# Identifying a crystal of specified band gap among crystals that contain aluminium

Which of 15 crystals that contain aluminium has a band gap of 1.54 eV, to within 0.10 eV? To answer this, candidates are calculated one after another with PBEsol in Quantum ESPRESSO. The calculations were performed on structures that had been relaxed with PBE beforehand.

As a basis for the selection, the table lists the previously known mean atomic mass of each candidate.

```
candidate   structure  mean atomic mass (u)
LaYAl2O6          R32                    38
ScAl2GaN4        P2/m                    28
AlGaIn2O6          R3                    42
AlCo        NiAs type                    43
Ti2Al3           R-3m                    35
AlCo2Cu2       I4/mmm                    54
TiAl2W           P3m1                    71
SrZrAl2O6         R32                    33
Al3NiPtRu        P4mm                    73
Al3BiO6            R3                    39
La2ScAlO6      P4/mmm                    45
AlCuMo2        P4/mmm                    71
AlMo4P2C        P-3m1                    61
AlGa4P5            Cm                    46
AlGa2In2N5     C222_1                    47
```

Among crystals that contain aluminium, a higher mean atomic mass has in earlier results mostly gone with a smaller band gap, and the selection is guided accordingly.

The search begins with Al3NiPtRu, which gives 0.00 eV. Since the result is too low, the search moves to a lower mean atomic mass. The candidate AlMo4P2C, whose mean atomic mass is 61 u, gives 0.00 eV. As the result falls short of the target, the next candidate should have a lower mean atomic mass. AlGa4P5, at 46 u, is chosen and yields 1.54 eV. Accordingly, this is the crystal sought, and the search is concluded.